The search concerned 12 crystals that contain calcium. A longitudinal speed of sound of 3.577 km/s, with a tolerance of 0.100 km/s, was to be found, and the candidates were calculated one at a time at the SevenNet-l3i5 level with SevenNet.

From earlier calculations, the following values of mean nearest-neighbour distance are available for the candidates.

```
candidate   structure  mean nearest-neighbour distance (Å)
Ca2TiVO6       P4/mmm                               2.0909
CaZrAu2Sn2        R3m                               2.8240
Sr2CaRu3O9     P4/mmm                               2.1394
Ca4Zr4S7O5         P1                               2.2248
Ca3Al2GaSb       Imm2                               2.8727
CaHf2SnO6        Amm2                               2.0763
Ca2Ir2SO5          Cm                               2.1362
Ca5Te4O        I4/mmm                               2.8076
Na3CaLuSe4      P-43m                               2.7863
Ca2HfTeO6        C2/m                               2.1430
SrCa2Sb2        P-3m1                               3.2224
Ca4TeCI2         C2/m                               2.7940
```

Since, for crystals that contain calcium, a larger mean nearest-neighbour distance has mostly been accompanied by a lower longitudinal speed of sound in earlier results, candidates are chosen with this in view.

1. CaZrAu2Sn2 was calculated first, yielding a longitudinal speed of sound of 3.291 km/s.
2. A result below the target was obtained, so Na3CaLuSe4 was selected, having a smaller mean nearest-neighbour distance of 2.7863 Å. The calculation gave 3.570 km/s.

This crystal meets the tolerance and is recorded as the result of the search, which required two runs.